Calculations with AM05 in VASP 6.6.1, done one candidate at a time, are used to find which of 9 crystals of space group R-3m has a degree of spin polarisation near the Fermi level of 41 % within 1 %. Relaxed structures served as input, obtained beforehand with PBE.

The table lists the candidates with their known mean atomic masses.

```
candidate	mean atomic mass (u)
NiPd	82.6
CoPd	82.7
Fe4Ni2Pt	76.5
FePd	81.1
CrMoN2	44.0
MnPd	80.7
Fe4CoNi2	57.1
Fe4Ni2Cu	57.8
MnFe4Ni2	56.5
```

The choice is guided by earlier results for crystals of space group R-3m: those with a higher mean atomic mass mostly have a higher degree of spin polarisation near the Fermi level.

Starting with FePd gives 69 %. With the result too high, Fe4CoNi2 is chosen for its lower mean atomic mass of 57.1 u. It returns 75 %. The rule of thumb fails for Fe4CoNi2, whose result moved away from the target. The search continues with this in mind, as mean atomic mass is not all that matters. Since the result exceeds the target, CrMoN2 follows, its mean atomic mass being lower at 44.0 u. The result is 41 %. That value meets the target of 41 %, so this crystal is the one looked for.